Locating a wanted change in volume per atom among point defects in crystals that contain sulfur

Among 13 point defects in crystals that contain sulfur, one with a change in volume per atom of -0.558 % within 0.080 % is the goal. We compute the change in volume per atom candidate by candidate with PBEsol in VASP 6.6.1. Earlier calculations give the distance to the site's neighbours of each candidate, as the table below lists.

```json
[
  {"candidate": "Mg2SeS", "crystal structure": "C2/m", "defect": "Br-doped, −2.4% biaxial strain in the (11-20) plane, cell of 36 atoms", "mean distance to neighbours (Å)": 2.7880},
  {"candidate": "Cd2Hg4Te3S3", "crystal structure": "P3m1", "defect": "Se-doped, cell of 36 atoms", "mean distance to neighbours (Å)": 2.6901},
  {"candidate": "Mg3Se2S", "crystal structure": "Imm2", "defect": "Cu-doped, cell of 30 atoms", "mean distance to neighbours (Å)": 2.3830},
  {"candidate": "LiGaS2", "crystal structure": "P-3m1", "defect": "P-doped, cell of 36 atoms", "mean distance to neighbours (Å)": 2.5360},
  {"candidate": "Mg5SeS4", "crystal structure": "I-4m2", "defect": "25% P", "mean distance to neighbours (Å)": 2.5939},
  {"candidate": "MnS", "crystal structure": "rock salt", "defect": "12.5% Cr", "mean distance to neighbours (Å)": 2.4395},
  {"candidate": "Zn3CdSeS3", "crystal structure": "R3m", "defect": "Sb-doped, cell of 32 atoms", "mean distance to neighbours (Å)": 2.7305},
  {"candidate": "CdS", "crystal structure": "rock salt", "defect": "In-doped, cell of 32 atoms", "mean distance to neighbours (Å)": 2.6718},
  {"candidate": "ZnS", "crystal structure": "P6_3mc", "defect": "In-doped, cell of 32 atoms", "mean distance to neighbours (Å)": 2.5660},
  {"candidate": "Cu2S", "crystal structure": "I4_1/amd", "defect": "Cl-doped, +0.75% biaxial strain in the (001) plane, cell of 24 atoms", "mean distance to neighbours (Å)": 2.3423},
  {"candidate": "ZnCd3Se2S2", "crystal structure": "Pmm2", "defect": "25% As", "mean distance to neighbours (Å)": 2.5675},
  {"candidate": "ZnCd2HgS4", "crystal structure": "P3m1", "defect": "6.25% As", "mean distance to neighbours (Å)": 2.5432},
  {"candidate": "NaInS2", "crystal structure": "R-3m", "defect": "Cl-doped, cell of 28 atoms", "mean distance to neighbours (Å)": 2.8650}
]
```

Earlier results for point defects in crystals that contain sulfur show that those with a larger distance to the site's neighbours mostly have a larger change in volume per atom, and this guides the choice of the next candidate.

For the first candidate, P-doped LiGaS2, the calculation gives 0.386 %.

To bring the result down, the next candidate is Cu-doped Mg3Se2S, whose distance to the site's neighbours of 2.3830 Å is smaller. It gives -1.570 %.

The last two results, joined by a straight line, reach the target at a distance to the site's neighbours of about 2.4622 Å. Next comes MnS with 12.5% Cr, the closest left at 2.4395 Å, which gives -0.581 %.

With -0.581 %, MnS with 12.5% Cr meets the target after three runs.